The target is a mean nearest-neighbour distance of 2.4983 Å for MnFe2Ni9 (P4/mmm), with a tolerance of 0.0005 Å. The setting varied is biaxial strain in the (001) plane, and each point is calculated with MACE-MPA-0 in MACE. Only -1, -0.5, 0, +0.5 and +1 % can be used as settings for the runs.

A first calculation at 0 % returns 2.4970 Å.

The current value is too low. It is known that stretching a crystal usually moves its atoms apart. Accordingly, +0.5 % comes next and yields 2.4985 Å.

The tolerance is met, and the search concludes.

Exactly 2.4983 Å would lie at about +0.433 %, interpolated between the runs.